At which biaxial strain in the (010) plane does the mean nearest-neighbour distance of In3Cu2Au2Sn (Pmm2) reach 2.713 Å, within 0.002 Å? I answer this with PET-OMat-S calculations in UPET 0.3.1. I can only run the calculations at -2, -1, 0, +1 and +2 %, so the answer must be picked from these settings.

My first run, at -2 %, gives 2.703 Å. The current result is too low. I use the fact that stretching a crystal usually moves its atoms apart to choose the side, and run -1 %. The result is 2.712 Å. The result lies within the tolerance, so I am done after two runs.